To find which of 9 crystals of space group Cm reaches a band gap of 3.1 eV within 0.1 eV, we ran PBEsol calculations in Quantum ESPRESSO, one candidate at a time. Earlier calculations had given the mean nearest-neighbour distance for every candidate, as shown in the following table.

<table>
<tr><th>candidate</th><th>mean nearest-neighbour distance (Å)</th></tr>
<tr><td>TaNb3O10</td><td>1.93</td></tr>
<tr><td>NaLiMgGeO4</td><td>1.99</td></tr>
<tr><td>La2Al6AuPt</td><td>2.62</td></tr>
<tr><td>Sc2AlGaS6</td><td>2.38</td></tr>
<tr><td>Al5BP3N3</td><td>1.95</td></tr>
<tr><td>Cd4HgS5</td><td>2.53</td></tr>
<tr><td>Sc2SiGeO7</td><td>1.75</td></tr>
<tr><td>HfTa2Nb2C5</td><td>2.22</td></tr>
<tr><td>MgGe2SnN4</td><td>1.91</td></tr>
</table>

For crystals of space group Cm, earlier results indicated that the band gap is mostly smaller where the mean nearest-neighbour distance is larger. The choice was guided by this. First calculated was Cd4HgS5, with a band gap of 0.6 eV. The result fell short of the target, so we went to NaLiMgGeO4, whose mean nearest-neighbour distance of 1.99 Å is smaller. It gave 3.1 eV. That matched the target of 3.1 eV, and no further crystals were checked.